## Search over pressure for a target lattice parameter c of Ru (hcp)

The target is a lattice parameter c of 4.2628 Å for Ru (hcp), with a tolerance of 0.0020 Å. The setting varied is pressure, and each point is calculated with PET-MAD-S 1.6 in UPET. No settings other than 0, 2.5, 5, 7.5 and 10 GPa can be run.

A first calculation at 0 GPa returns 4.2704 Å.
The search moves to 2.5 GPa, because the value is too high and pressure usually shortens the lattice parameters. The result there is 4.2587 Å.
Between the neighbouring settings 0 GPa and 2.5 GPa, the result crosses 4.2628 Å, but neither setting lands within the tolerance. The nearest result is 4.2587 Å, at 2.5 GPa. Interpolating linearly between the two gives about 1.6 GPa for the target.